The isotopically pure lattice thermal conductivity at 300 K of AlB2AsP2 (I-4m2) depends on the strain along [001] under uniaxial stress. We look for the strain along [001] under uniaxial stress at which it equals 104.68 W/(m K), within 0.30 W/(m K). All runs use PET-OMAD-S in UPET 0.3.1. Runs are possible only at the settings 0, +0.5, +1 and +1.5 %.

A first calculation at 0 % yields 110.33 W/(m K). The first setting lies at the end of the range. Its value is too high. So the search continues on the one side that is left, with +1 %. This gives 107.49 W/(m K). The direction is correct. The step was too small, so we try +1.5 %. This gives 104.88 W/(m K). The tolerance is met. The search took three runs.